To find a crystal with a volume per atom of 17.09 Å³, within 0.50 Å³, among 14 crystals that contain titanium, the candidates are calculated successively with PBEsol in VASP.

Each candidate is listed below with its mean atomic mass, which does not need to be calculated.

| candidate | structure | mean atomic mass (u) |
|---|---|---|
| TiMoP2 | Imm2 | 51.44 |
| TiNbN2 | P-3m1 | 42.20 |
| TiNbCu2 | Pmmm | 66.97 |
| TiVGe2 | Pmmm | 61.02 |
| Mg2TiMnPt2O8 | C2/m | 47.83 |
| Ti2AlC | R-3m | 33.68 |
| TiNb | P-3m1 | 70.39 |
| TiTa2NbC4 | P2/m | 68.84 |
| ZrTi5C2N2 | C2 | 38.26 |
| TiMoN2 | R-3m | 42.96 |
| KTiPBr | R3m | 49.46 |
| TiSiSe | P4/nmm | 51.64 |
| Ti5NbAl2C4 | P3m1 | 36.19 |
| TiTa2PbSe8 | Cm | 104.06 |

For crystals that contain titanium, earlier results suggest that a higher mean atomic mass usually accompanies a larger volume per atom, and the candidates are chosen with this in mind.

The first calculation, for TiVGe2, gives a volume per atom of 14.72 Å³.

This result is too low, so a crystal with a higher mean atomic mass is taken next: TiTa2NbC4, with a mean atomic mass of 68.84 u. It gives 10.74 Å³.

With TiTa2NbC4, the result moves away from the target, in contrast to what the rule of thumb suggests. Since the mean atomic mass is clearly not decisive by itself, the search is continued. To raise the result, the search moves to a higher mean atomic mass, selecting TiTa2PbSe8 (104.06 u). The value obtained is 26.58 Å³.

Since the value exceeds the target, the next candidate should have a lower mean atomic mass. The choice falls on TiNb (70.39 u), which gives 17.28 Å³.

This crystal thus satisfies the criterion, and the search ends here.